Question: which of 10 crystals that contain gallium has a volume per atom of 31.4 Å³, within 0.4 Å³? Method: PET-MAD-S 1.6+D3(BJ) in UPET 0.3.1, one candidate per run. The mean atomic mass of each candidate is already known and listed below.

```
candidate	mean atomic mass (u)
Al2GaIn2As5 (Pm)	72.79
AlGaTe2 (P3m1)	87.98
AlGaIn4Sb2As4 (C2)	91.60
Ga3Fe (P4_2/mnm)	66.25
GaIn4As5 (Cm)	90.36
AlGa2In3P6 (Cm)	58.06
AlGa4P5 (I-4)	46.07
AlGaInAs3 (Pmm2)	72.72
GaInSb2 (Cc)	107.02
GaInCu2Te4 (I-4)	102.75
```

Among crystals that contain gallium, those with a higher mean atomic mass mostly have a larger volume per atom. The search uses this as a guide. The first run is for AlGaTe2. Its volume per atom is 30.6 Å³. Too low. AlGaIn4Sb2As4 is chosen next for its higher mean atomic mass of 91.60 u. The result is 28.1 Å³. The run for AlGaIn4Sb2As4 went the wrong way. The mean atomic mass evidently does not settle the outcome by itself. To raise the result, GaInCu2Te4 is taken next, with a higher mean atomic mass of 102.75 u. It gives 28.3 Å³. This is too low. A crystal with a higher mean atomic mass is next: GaInSb2, with 107.02 u. It gives 31.4 Å³. The crystal meets the target. No further candidates are needed.